**Finding the biaxial strain in the (0001) plane that gives Si5GeSnC5 (R3) the wanted strain normal to the plane**

At which biaxial strain in the (0001) plane does Si5GeSnC5 (R3) have a strain normal to the plane of -0.426 %? We accept a deviation of 0.050 %. The calculations use PET-OMAD-S in UPET. Only the settings -2, -1, +1 and +2 % can be used for the runs.

At -1 %, the first run gives 0.316 %. With +1 % we get -0.254 %. We chose this setting because the last value was too high and a crystal that is stretched in a plane usually gets thinner across it. From the last two runs, a straight line points to about +1.6 %. We use +2 %, the nearest available setting. The result is -0.460 %. We are close enough to -0.426 % now, so we stop. In total we made three runs.